Adjustment of the share of S replaced by Se for a chosen maximum atomic spin moment of MnPtS4 (single layer)

This section determines the share of S replaced by Se at which MnPtS4 (single layer) has a maximum atomic spin moment of 3.53 μB, to within 0.01 μB, using PBE+U calculations in FLEUR MaX-R8.1. The crystal structures were relaxed beforehand with a different method, PBE. Only a fixed set of settings could be run, namely 0, 25, 50, 75 and 100 %.

A first run at 25 % resulted in 3.47 μB. The value was too low. Since one run alone does not indicate the direction, a second run followed at 75 %, giving 3.57 μB. The last two runs, joined by a straight line, point to about 55 %. I therefore calculated at 50 % and obtained 3.52 μB. Since this value lies within the tolerance, no further runs were needed, and the search took three runs in total.